**Selecting from crystals that contain titanium by Debye temperature**

The task: find which of 10 crystals that contain titanium reaches a Debye temperature of 964.5 K, within 10.0 K, calculating one candidate at a time with LDA in GPAW 26.7.0. Known values of volume per atom from earlier calculations:

```
candidate              volume per atom (Å³)
TiTaCN (P4/mmm)                        10.0
BaSrZrTiO6 (F-43m)                     12.9
TiNiSi (half-Heusler)                  13.6
TiSiO4 (F-43m)                         20.3
TiGaNi2 (Heusler)                      11.9
TiN (rock salt)                         9.1
TiC (zinc blende)                      12.5
TiPdGe (half-Heusler)                  16.5
TiRhSb (half-Heusler)                  18.2
TiTaC2 (P4/mmm)                        10.3
```

In earlier results for crystals that contain titanium, volume per atom and Debye temperature mostly move in opposite directions, a larger volume per atom coming with lower values of Debye temperature. The next candidate is chosen accordingly. For TiRhSb, the first candidate, the Debye temperature is 346.2 K. The value is too low, so TiN is tried next for its smaller volume per atom of 9.1 Å³. It gives 968.9 K. This crystal is the one looked for, found after two runs.